The question here is simple: which share of Te replaced by Se gives TiWTe4 (single layer) a lattice parameter b of 6.060 Å, to within 0.020 Å? We answer it step by step with PBEsol calculations in VASP. Only the following settings are available for the runs: 0, 25, 50, 75 and 100 %.

A first run at 100 % returns 5.845 Å.

As the first run was made at an end of the range and fell short, there is just one direction left to explore. Trying 50 % gives 6.051 Å.

The result is close enough to the target value of 6.060 Å, so no further runs are needed.